The search concerns which of 11 crystals of space group Cm that contain nitrogen has a maximum zone-centre phonon frequency without LO shift of 772.0 cm⁻¹ to within 30.0 cm⁻¹. Candidates are evaluated one by one using PET-OMAD-S in UPET.

The table below lists the previously known mean atomic mass of each candidate.

```
candidate   mean atomic mass (u)
InBN2                       38.4
Al3Ga3SbN5                  40.2
YSc2InN4                    43.7
Y3Al3In2N8                  43.1
Al3B3P2N4                   19.3
Sc4InBN6                    32.5
Zr2HfN3                     67.2
Ti3Mo5CN7                   45.8
ScBN2                       20.9
YScIn2N4                    52.4
Ta3WC2N2                    97.3
```

Among crystals of space group Cm that contain nitrogen, a lower maximum zone-centre phonon frequency without LO shift has mostly been found together with a higher mean atomic mass in earlier work. The selection is guided accordingly. InBN2 is calculated first and gives 1045.9 cm⁻¹. As the result is too high, YScIn2N4 is calculated next, its mean atomic mass of 52.4 u being higher. It yields 570.7 cm⁻¹. Linear estimation based on the last two results indicates a mean atomic mass of roughly 46.5 u. The candidate nearest to this, Ti3Mo5CN7 at 45.8 u, results in 714.6 cm⁻¹. A straight line through the last two results places the target at a mean atomic mass of about 43.2 u. Of the remaining candidates, Y3Al3In2N8 (43.1 u) lies closest and gives 663.5 cm⁻¹. Contrary to expectation, the result for Y3Al3In2N8 departs further from the target. The mean atomic mass thus provides only a partial guide, and the search goes on. As the result is too low, Al3Ga3SbN5 is calculated next, its mean atomic mass of 40.2 u being lower. It yields 751.7 cm⁻¹. The target of 772.0 cm⁻¹ is thus met by this crystal, and no further candidates were examined.